Using PBE+D3(BJ) in GPAW, the mean nearest-neighbour distance of Ti2VSnSe8 (P-3m1) is calculated at several values of the biaxial strain in the (0001) plane until it comes to 2.5579 Å, within 0.0010 Å. The calculations are limited to -3.6, -2.4, -1.2 and 0 %, and no other settings are possible.

A first calculation at 0 % gives 2.5751 Å. The value so far is too high. Since stretching a crystal usually moves its atoms apart, the next setting should lie on the side that corrects this, so the next run uses −1.2 %. It gives 2.5662 Å. A linear estimate through the two latest runs points to about −2.3 %. Taking the nearest setting, −2.4 %, we obtain 2.5582 Å. The result falls within the tolerance. No further runs are needed.